**Finding the biaxial strain in the (001) plane that gives Mg2TeSe (I-42d) a chosen birefringence**

We look for the biaxial strain in the (001) plane that brings the birefringence of Mg2TeSe (I-42d) to -0.0129, allowing a tolerance of 0.0020. The calculations use r2SCAN in the unnamed plane-wave code. Calculations are available only at -2.4, -1.2, 0, +1.2 and +2.4 %, so the answer has to be one of these settings.

A first calculation at 0 % yields 0.0028. This is too high, and a single run does not tell us which way to move, so a second run is made at −2.4 %. It gives 0.0178. A straight line through the last two runs reaches the target at about +2.5 %. The nearest available setting is +2.4 %, which gives -0.0125. We have thus reached -0.0129 within the tolerance, and the search finishes here.

For reference, the table below gathers all the runs, in the order in which they were made.

```
strain (%)  birefringence, extraordinary less ordinary index
0                                                     0.0028
−2.4                                                  0.0178
2.4                                                  −0.0125
```